# Search among crystals that contain niobium for a wanted density

This search went through 11 crystals that contain niobium to find one with a density of 6.45 g/cm³, within 0.10 g/cm³, with the density obtained for each candidate in turn from PET-OMat-S calculations in UPET 0.3.1.

The following table lists the mean atomic mass, already known for each candidate.

```
candidate,structure,mean atomic mass (u)
Nb3Co6AgW3,Cm,99.4
Ta2NbSiC2,I4mm,84.5
HfNbO4,Cmmm,55.9
NbCoB,P-62m,54.2
Ti3Nb2VN6,Amm2,38.7
ZrNb5N6,R32,53.3
HfNbO4,Pmmn,55.9
Ta2Nb3C5,P-6m2,70.1
NbWSi2C4,P3m1,47.6
TaNbSb2As2,Cm,111.2
ZrNbMo2Si4,Pmmm,61.0
```

For crystals that contain niobium, earlier results had shown that the mean atomic mass and the density mostly rose together, with a higher mean atomic mass giving a higher density. We relied on this when choosing. The first candidate was ZrNb5N6, whose density came out at 7.97 g/cm³. That was too high, so a crystal with a lower mean atomic mass came next: Ti3Nb2VN6, whose mean atomic mass was 38.7 u. It gave 6.49 g/cm³. That result matched 6.45 g/cm³ within the tolerance, so the search stopped after two runs.